## Shear strain between [100] and [001] as a means to set the mean nearest-neighbour distance of Si9Ge (Imm2)

At which shear strain between [100] and [001] does the mean nearest-neighbour distance of Si9Ge (Imm2) come to 2.330 Å, within 0.001 Å? This is answered with PET-OMAD-S in UPET 0.3.1. The calculations cover only the settings 0, +2.25, +4.5 and +6.75 %.

A first run is made at 0 %. The result is 2.354 Å. Too high a result at the end of the range leaves only one direction open. The first run gave such a result. The next run therefore uses +2.25 %. It yields 2.348 Å. The result moved the right way, not far enough. The search goes on to +4.5 %, which gives 2.338 Å. A straight line through the last two runs reaches the target at about +6.3 %. The nearest setting available is +6.75 %. It gives 2.330 Å. This is within the tolerance. The search ends here.